## Screening crystals of three elements by maximum zone-centre phonon frequency without LO shift

Which of 9 crystals of three elements has a maximum zone-centre phonon frequency without LO shift of 198 cm⁻¹, within 10 cm⁻¹? We calculate the maximum zone-centre phonon frequency without LO shift with optB88-vdW in SIESTA 5.4.2, one candidate at a time. The table below collects the bulk modulus of the candidates, taken from earlier calculations.

| candidate | structure | bulk modulus (GPa) |
|---|---|---|
| LiMgBi | P4/nmm | 34.98 |
| Cd2AsI | R3m | 28.79 |
| NbSiC2 | P6_3mc | 187.05 |
| InCuBr4 | C2/m | 22.13 |
| ZnAgPt2 | Pmmm | 159.01 |
| GeSeS | P2/m | 39.83 |
| Y2InN3 | P-3m1 | 156.28 |
| PtSnS4 | C2/m | 40.15 |
| InCuCl4 | C2/m | 24.65 |

The choice of candidate is guided by earlier results for crystals of three elements, in which a higher bulk modulus mostly came with a higher maximum zone-centre phonon frequency without LO shift.

First, we calculate NbSiC2. The result is 697 cm⁻¹.

Since the result is above the target, we look for a lower bulk modulus. InCuBr4, at 22.13 GPa, gives 199 cm⁻¹.

InCuBr4 meets the target with 199 cm⁻¹, after two runs.